Finding the share of Sr replaced by Ca at which SrTe (rock salt) reaches a target band gap

The task is to find the share of Sr replaced by Ca at which SrTe (rock salt) has a band gap of 1.499 eV, to within 0.010 eV. Each run uses PBEsol in Quantum ESPRESSO 7.5. Runs can only be done at 0, 25, 50, 75 and 100 %. Nothing in between is available.

The search begins at 75 %, with a result of 1.367 eV.

Too low so far, and one run alone gives no direction. At 25 %, the second run yields 1.477 eV.

The last step went the right way but not far enough, so the next run is at 0 %. It gives 1.526 eV.

Settings 0 % and 25 % are neighbours, and their results enclose 1.499 eV. Both miss the tolerance. The best available choice is 25 %, giving 1.477 eV, while a straight line between the two results crosses the target at about 14 %.